We wish to determine the strain along [111] under uniaxial stress for which SrSnO3 (cubic perovskite) has a transverse strain of 0.229 %, allowing a tolerance of 0.050 %. Each trial is a calculation with PBE, carried out in GPAW 26.7.0. Calculations are available only at the following settings: -2, -1, +1 and +2 %.

We begin at +1 %, which yields −0.258 %.

We know from physics that a crystal that is stretched in one direction usually shrinks across it. With the present value too low, the appropriate next setting is −2 %, and the calculation there gives 0.532 %.

Drawing a straight line through the two most recent points, we expect the target at roughly −0.8 %. The closest setting we can use is −1 %. It gives 0.263 %.

The result is within the tolerance, so the target of 0.229 % is met and no further runs are needed.